Among 13 crystals that contain phosphorus, which one has a volume per atom of 25.941 Å³, within 0.600 Å³? Calculations with optB88-vdW in CP2K check one candidate at a time. The candidates and their known mean atomic mass are listed here.

```
candidate	structure	mean atomic mass (u)
V6As5P	P-62m	59.27
P2Se5	Fdd2	65.26
SiPbP2	P3m1	74.31
ZnGeSbP	I2_12_12_1	72.69
ZnGeP2	I-42d	49.99
Nb3AsP2	C2	69.26
BP	zinc blende	20.89
AlBP2	P-4m2	24.93
AlBPN	Cm	20.69
Al3As2P	I-4m2	43.63
PbP	P4/mmm	119.09
AlGa3SbAs2P	Pm	67.34
ZnSnAsP	Cc	72.50
```

Earlier results for crystals that contain phosphorus show that a higher mean atomic mass mostly goes with a larger volume per atom. We use this to choose.

Al3As2P is calculated first. Its volume per atom is 22.604 Å³.

The result is below the target. We pick a crystal with a higher mean atomic mass. This is V6As5P, at 59.27 u. It gives 15.315 Å³.

The result for V6As5P moved away from the target. This goes against the rule of thumb. So the mean atomic mass is not all that counts. The search goes on. Since the value falls short of the target, the next candidate should have a higher mean atomic mass. This is PbP, at 119.09 u, which yields 26.269 Å³.

The result meets 25.941 Å³. This is the crystal we sought, found after three runs.